Which of the films with (11-20) faces that contain nitrogen has the wanted electron affinity

Which of 8 films with (11-20) faces that contain nitrogen has an electron affinity of 3.232 eV, within 0.040 eV? We calculate the electron affinity for one candidate at a time, using RPBE in SIESTA 5.4.2. The crystal structures were relaxed with PBEsol before these calculations. We already have the band gap for each candidate from earlier calculations. Here they are.

\begin{tabular}{lrrr}
\hline
candidate & crystal structure & film & band gap (eV) \\
\hline
Al5AsP2N2(11-20) & R3m & 5.4 Å & 0.55 \\
ZnSiN2(11-20) & R-3m & 8.5 Å & 1.64 \\
Y2AlInN4(11-20) & P3m1 & 9.0 Å & 1.24 \\
In4AsP2N(11-20) & R3m & 8.1 Å & 0.93 \\
ZnSnN2(11-20) & P3m1 & 3.4 Å & 1.10 \\
MgGeN2(11-20) & P3m1 & 8.0 Å & 0.84 \\
GaInN2(11-20) & P3m1 & 10.1 Å & 0.91 \\
ScGaInN3(11-20) & P3m1 & 9.5 Å & 0.20 \\
\hline
\end{tabular}

The choice was guided by earlier results for films with (11-20) faces that contain nitrogen. In that group, those with a larger band gap mostly have a smaller electron affinity.

First we calculate MgGeN2(11-20). It gives 3.690 eV.

This is too high. So we pick a crystal with a larger band gap: ZnSnN2(11-20), with 1.10 eV. It gives 4.053 eV.

With ZnSnN2(11-20), we got further from the target. This does not fit the rule of thumb. The band gap is only part of the story. The search continues. Since the result is too high, we look for a larger band gap. ZnSiN2(11-20) has 1.64 eV. Its result is 3.255 eV.

It meets the target within the tolerance. The search needed three runs to find this crystal.